Target: a Fermi velocity of 3.41 ×10⁵ m/s, within 0.09 ×10⁵ m/s. Candidates: 11 crystals that contain iron. Method: revTPSS in VASP, one crystal per run. Structural relaxation was done separately, with PBEsol, ahead of the calculations reported here. The mean atomic mass is already known for every candidate and is listed below.

```
candidate          mean atomic mass (u)
FePt3 (R-3m)                     160.27
FeCoNi (I4mm)                     57.82
Fe2CoNi (P3m1)                    57.33
FeCo2Pt (P2/m)                    92.20
FeCoPd (P3m1)                     73.73
FePt (R-3m)                      125.46
FeCo (Cmme)                       57.39
FePt (CsCl type)                 125.46
FePt (P4/mmm)                    125.46
GaFe2Co (Heusler)                 60.09
FeCoAuPd (Pmmm)                  104.54
```

Among crystals that contain iron, a higher mean atomic mass has mostly gone with a higher Fermi velocity in earlier results, and this guides which candidate to try next.

Starting with FeCoPd, we obtain 2.59 ×10⁵ m/s. The result falls short, so we pick FeCoAuPd, with a higher mean atomic mass of 104.54 u. Its result is 3.36 ×10⁵ m/s. This crystal meets the target of 3.41 ×10⁵ m/s within the tolerance, so it is the one we were looking for, found after two runs.